The task is to determine the biaxial strain in the (11-20) plane that brings the density of AlGaO3 (R32) to 5.51 g/cm³, allowing a deviation of 0.01 g/cm³. Each run is a PBEsol calculation in VASP. Consider only -3.6, -2.4, -1.2 and 0 %, since runs at any other setting are not possible here.

We begin at 0 % and obtain 5.25 g/cm³.

The value so far is too low. Since stretching a crystal usually lowers its density, the next setting is −2.4 %. It gives 5.42 g/cm³.

A linear estimate based on the last two runs gives about −3.7 %. At −3.6 %, the nearest available setting, the result is 5.51 g/cm³.

With 5.51 g/cm³ at −3.6 %, the search is complete after three runs.

The following table lists each run in turn, from first to last.

| strain (%) | density (g/cm³) |
|---|---|
| 0 | 5.25 |
| −2.4 | 5.42 |
| −3.6 | 5.51 |